Which of 11 crystals that contain magnesium has an effective hole mass of 0.521 mₑ, within 0.040 mₑ? The effective hole mass is calculated one candidate at a time with vdW-DF-cx in SIESTA. Earlier calculations provide the band gap for all candidates. They are listed here.

| candidate | structure | band gap (eV) |
|---|---|---|
| Mg2GaCuTe4 | I-42m | 0.9 |
| Mg2Cd3Hg3Se8 | P222 | 0.5 |
| MgSn3O4 | P4mm | 1.0 |
| MgTe | rock salt | 0.6 |
| MgGeN2 | Pna2_1 | 2.6 |
| Mg2Zn3CdO6 | Cm | 1.2 |
| SrMgGe | half-Heusler | 0.9 |
| Mg3Cd2O5 | I4/mmm | 0.9 |
| MgGeP2 | Pna2_1 | 1.3 |
| MgGeAs2 | Pna2_1 | 0.6 |
| Mg5SeS4 | R3m | 2.8 |

Earlier data on crystals that contain magnesium show a trend. A larger band gap mostly comes with a larger effective hole mass.

1. A first calculation on Mg5SeS4 gives 0.750 mₑ.
2. This is too high. A crystal with a smaller band gap is next: MgGeN2, with 2.6 eV. It gives 0.530 mₑ.

That is within the tolerance, so this crystal is the one sought. The search took two runs.